Screening crystals that contain antimony for a given minimum direct gap

Among 9 crystals that contain antimony, we look for one whose minimum direct gap is 1.861 eV, to within 0.060 eV. Each candidate is calculated separately with RPBE+D3, using GPAW. Before these calculations, the structures were relaxed with a different method, PBE.

The following table shows the mean atomic mass for all candidates, taken as known.

```
candidate     structure  mean atomic mass (u)
Al2SbAs           P-4m2                 62.66
BiSbO4             Cmmm                 65.79
Al2GaSb3           P3m1                 81.49
Sb2Te2Se             Cm                115.54
Al3InSb4           Pmm2                 85.35
Al3Ga3Sb2As4         Cm                 69.44
SrSb2O6           P-31m                 47.46
Al2SbP            P-4m2                 51.67
Al2BiSb           P-4m2                 96.18
```

The choice is guided by what earlier results show for crystals that contain antimony. Within this group, a higher mean atomic mass mostly comes with a smaller minimum direct gap.

For Al3InSb4, the first crystal we calculate, the minimum direct gap is 0.815 eV.

The result is below the target. We therefore choose a candidate with a lower mean atomic mass, namely BiSbO4 at 65.79 u, and obtain 1.872 eV.

This crystal is the one we were looking for, so the search ends here.